**Mean nearest-neighbour distance of TiSi3C4 (P3m1) versus biaxial strain in the (0001) plane: search for a target value**

Target: a mean nearest-neighbour distance of 1.9029 Å for TiSi3C4 (P3m1), within 0.0008 Å. The biaxial strain in the (0001) plane is varied, and each run is calculated with PET-MAD-S 1.6+D3(BJ) in UPET. Only the settings -0.8, 0, +0.8 and +1.6 % are accessible to the calculations.

We start at 0 % and obtain 1.8983 Å.

The value so far is too low. Since stretching a crystal usually moves its atoms apart, the next setting is +1.6 %, which gives 1.9079 Å.

A straight line through the last two runs reaches the target at about +0.77 %. The nearest available setting, +0.8 %, gives 1.9034 Å.

With the target of 1.9029 Å met within tolerance, no further run is needed. The search took three runs.